We want the biaxial strain in the (001) plane that brings the density of SnTe (rock salt) to 5.994 g/cm³, give or take 0.020 g/cm³. Calculations with PET-OMat-S, run in UPET 0.3.1, are used to find it. Runs can only be done at -1, 0, +1 and +2 %. Nothing in between is available.

At 0 % the calculation returns 6.226 g/cm³. +1 % was chosen next because stretching a crystal usually lowers its density and the last value was too high. It comes out at 6.110 g/cm³. On a straight line through the last two results, the target would lie at about +2.0 %. The nearest setting to hand is +2 %. It gives 5.993 g/cm³. That is near enough to 5.994 g/cm³. Search finished after three runs.